## Screening crystals of space group P3m1 for a chosen minimum direct gap

Among 11 crystals of space group P3m1, we are looking for one with a minimum direct gap of 2.338 eV, within 0.070 eV. We compute the minimum direct gap for one crystal after another, using G0W0@LDA in ABINIT 10.8.3. Before any of this, the structures had already been relaxed with PBE. For every candidate we already know the mean atomic mass, listed below.

```
candidate	mean atomic mass (u)
Ga2CS	45.9
ZnCdTe2	108.2
YScAlN3	33.8
YScGaN3	40.9
Mg2SeS	39.9
GaInN2	53.1
MgSiN2	20.1
ScCuS2	43.2
CdZnS2	60.5
AlInP2	50.9
YScInN3	48.5
```

We can use a trend from earlier results: among crystals of space group P3m1, when the mean atomic mass goes up, the minimum direct gap mostly goes down. So when the minimum direct gap should be smaller, we pick a candidate whose mean atomic mass is higher. The first candidate is YScAlN3, which gives 2.501 eV. The result exceeds the target. The next choice, Mg2SeS, has a higher mean atomic mass of 39.9 u and gives 3.922 eV. Mg2SeS doesn't follow the rule of thumb, since its result lies further from the target. So there is more to it than the mean atomic mass. Since the result is too high, we moved to a higher mean atomic mass and calculated CdZnS2 (60.5 u), obtaining 2.329 eV. This is the one, so we stop the search here.